Our task is to find, among 11 films that contain tellurium, a crystal with an ionisation energy of 6.2 eV, within 0.1 eV. Each candidate is calculated in turn with HSE06, using VASP. The starting point for these calculations was a set of structures already relaxed with PBE. Earlier calculations provide the band gap for each of the candidates, and we collect these values in the table that follows.

```
candidate        crystal structure                    film  band gap (eV)
NaBiTeSe(11-20)                R3m                   4.4 Å            2.4
Pb3TeSeS(11-20)               P3m1                   6.6 Å            1.2
Mg4TeSe3(11-20)                R3m                  10.8 Å            3.0
Si2TeC2O7(010)                   –  8 Å, Te at the surface            2.6
Mg5Te2S3(100)                I-4m2                   4.3 Å            2.6
Ge2TeS(010)                     Cm                   4.0 Å            1.7
Sc2GeTe3Se(100)               Imm2                  14.5 Å            1.2
ZnHgTeSe(11-20)                R3m                   8.8 Å            1.8
Ru2Sb2TeS(001)                P2_1                  12.0 Å            0.2
ZnTe(110)              zinc blende                   6.6 Å            2.4
Al2TeC(11-20)                    –  7 Å, Te at the surface            1.5
```

Earlier results for films that contain tellurium show that those with a larger band gap mostly have a higher ionisation energy, and this guides our choice among the candidates.

1. We start with Sc2GeTe3Se(100), whose ionisation energy comes out as 5.0 eV.
2. Since the value is too low, the search turns to a larger band gap, choosing Mg4TeSe3(11-20) (3.0 eV). It gives 6.2 eV.

That falls within the tolerance, so the search ends here with this crystal after two runs.